Locating a target substitution energy among chlorine-doped crystals

Among 11 chlorine-doped crystals, one with a substitution energy of 0.665 eV to within 0.100 eV is sought. Each candidate in turn is calculated with r2SCAN in the unnamed plane-wave code. The change in volume per atom of every candidate is known from previous calculations and is collected in the following table.

```
candidate	crystal structure	defect	change in volume (%)
Na4SeSO8	F222	Cl-doped, cell of 28 atoms	8.1
Cd3Hg3Te4Se2	Cm	Cl-doped, cell of 24 atoms	2.7
PdS	P4_2/m	Cl-doped, cell of 32 atoms	0.8
Mg2GaCuSe4	I-42m	Cl-doped, cell of 40 atoms	1.0
SnTe	rock salt	Cl-doped, cell of 32 atoms	-0.2
RuO2	Pa-3	Cl-doped, cell of 24 atoms	4.3
Cu4O3	I4_1/amd	Cl-doped, cell of 28 atoms	5.9
Zn2CdS3	I-4m2	Cl-doped, cell of 30 atoms	2.2
CdHg2Se2S	Cmc2_1	Cl-doped, cell of 36 atoms	2.0
Cu2GeSe3	Imm2	Cl-doped, cell of 30 atoms	0.6
Ga2CuAsSe2	I-4m2	Cl-doped, cell of 30 atoms	1.7
```

The choice of candidates rests on earlier results for chlorine-doped crystals: in these, a larger change in volume per atom usually comes with a higher substitution energy.

1. Cl-doped CdHg2Se2S is taken first, with a result of −0.196 eV.
2. To raise the value, a crystal with a larger change in volume per atom is needed. Cl-doped RuO2, with 4.3 %, gives 2.885 eV.
3. By a linear estimate, a change in volume per atom of about 2.6 % should meet the target. Among the remaining crystals, Cl-doped Cd3Hg3Te4Se2 lies nearest with 2.7 %. Its result is 0.173 eV.

Across three runs, the search narrowed the change in volume per atom of the wanted crystal to the interval from 2.7 % to 4.3 %, as the results and the guiding rule require. The candidate list holds no untried crystal in that interval, and the search ends without a result. The closest value obtained was that of Cl-doped Cd3Hg3Te4Se2, 0.173 eV.